## Finding the pressure that gives GaAs (zinc blende) a target mean nearest-neighbour distance

At which pressure does the mean nearest-neighbour distance of GaAs (zinc blende) come to 2.3922 Å, within 0.0030 Å? To answer this, r2SCAN+rVV10 calculations are run in VASP at several settings. Calculations are possible at 0, 2, 4 and 6 GPa. Settings in between these values are not covered.

A first run is made at 0 GPa. It gives 2.4461 Å. Because pressure usually brings the atoms closer together, and the value so far is too high, the workflow moves to 2 GPa. This run gives 2.4258 Å. From the last two runs, a linear estimate puts the target at about 5.3 GPa. The run is made at 6 GPa, the nearest available setting, and gives 2.3916 Å. With this result inside the tolerance, the workflow stops, having used three runs in total.